**Sc2GeTe2Se2 (I-4m2): the biaxial strain in the (001) plane that gives a chosen band gap**

At which biaxial strain in the (001) plane does the band gap of Sc2GeTe2Se2 (I-4m2) come to 0.156 eV? The tolerance is 0.010 eV. Runs are done with PBE in VASP 6.6.1. The choice is limited to -3.6, -2.4, -1.2 and 0 %. Runs at other settings are not possible.

The first run is at 0 %. It gives 0.427 eV. Run one was at an extreme setting. The value was above the target. Only one direction is left to search. -2.4 % was tried next. Result: 0.254 eV. Drawing a straight line through the two latest runs points to about -3.8 %. So the next run is at -3.6 %, which gives 0.151 eV. The target was 0.156 eV. This result is within the tolerance. No further runs are needed.